Tuning the transverse strain of TiO2 (Pbca) by strain along [010] under uniaxial stress

The question is at which strain along [010] under uniaxial stress the transverse strain of TiO2 (Pbca) reaches 0.81 %, within 0.10 %. I answer it with PBE calculations in VASP. I can run the calculations only at the following settings: -3, -1.5, +1.5 and +3 %.

My first calculation is at +3 %, with a result of −1.06 %. The result so far is too low. Since a crystal that is stretched in one direction usually shrinks across it, I move to +1.5 %, which gives −0.53 %. Moving in the same direction, I run next at −1.5 % and obtain 0.53 %. The value moved toward the target without reaching it, so I continue to −3 %. It gives 1.07 %. The search ends without a match. Neighbouring settings −3 % and −1.5 % bracket the target of 0.81 %, yet both results stay outside the tolerance. I record −3 % as the closest, with 1.07 %, and note that linear interpolation puts the target at about −2.3 %.